The question was at which biaxial strain in the (001) plane the strain normal to the plane of PbSe (rock salt) comes to 0.21 %, within 0.04 %. I answered it by calculations with PBE+rVV10L in VASP 6.6.1. Please keep in mind that the runs are restricted to -2, -1, +1 and +2 %.

I began at +2 %, which gave -0.36 %.

With the result too low, I relied on the fact that a crystal that is stretched in a plane usually gets thinner across it. That points towards +1 %, which gave -0.18 %.

On a straight line through the two latest runs, the target falls at about -1.2 %. The run at -1 %, the closest available, gave 0.18 %.

As this is within the tolerance, no further runs were needed. The search took three runs in total.